We want the strain along [001] under uniaxial stress at which TiSi2 (Fddd) has a mean nearest-neighbour distance of 2.5092 Å, give or take 0.0020 Å. I used PET-OMAD-S in UPET 0.3.1 to find it. I can only run it at -3, -2, -1 and 0 %.

At 0 %, the first result is 2.5234 Å. The current value is too high. The relevant fact here is that stretching a crystal usually moves its atoms apart. Following it, the next setting is −2 %. That run gives 2.4928 Å. Drawing a straight line through the last two points puts the target near −0.9 %. The nearest setting I can use is −1 %. It gives 2.5081 Å. This one is within the tolerance. The search is finished.